At which biaxial strain in the (111) plane does the density of MgTe2 (Pa-3) come to 5.24 g/cm³, within a tolerance of 0.02 g/cm³? This is established through calculations with r2SCAN using VASP 6.6.1. The set of permitted settings comprises -1.5, 0, +1.5 and +3 % and nothing beyond these.

At +3 %, the first run produces a value of 5.03 g/cm³. It is known that stretching a crystal usually lowers its density. As the value at this stage is too low, the search proceeds to +1.5 %, which gives 5.13 g/cm³. Drawing a straight line through the two most recent runs gives an estimate of about -0.2 %. Of the available settings, 0 % lies nearest, and the run there gives 5.24 g/cm³. With this result the target of 5.24 g/cm³ is met within the tolerance, and the search is complete.